**Finding the biaxial strain in the (001) plane at which BaZrAl2O6 (P2_1/c) reaches a wanted density**

We look for the biaxial strain in the (001) plane at which BaZrAl2O6 (P2_1/c) has a density of 4.61 g/cm³ (to within 0.01 g/cm³), using r2SCAN in VASP. Runs can be performed at -2.4, -1.2, 0, +1.2 and +2.4 %, but not at any intermediate setting.

The first calculation, at -2.4 %, yields 4.72 g/cm³. The result so far is too high. Since stretching a crystal usually lowers its density, we move to -1.2 %, which gives 4.66 g/cm³.

A straight line through the last two runs reaches the target at about -0.2 %. The nearest available setting, 0 %, gives 4.60 g/cm³. This lies within the tolerance, which completes the search.

Here is the full list of runs, in the same order as they were made.

```
strain (%)  density (g/cm³)
-2.4                   4.72
-1.2                   4.66
0                      4.60
```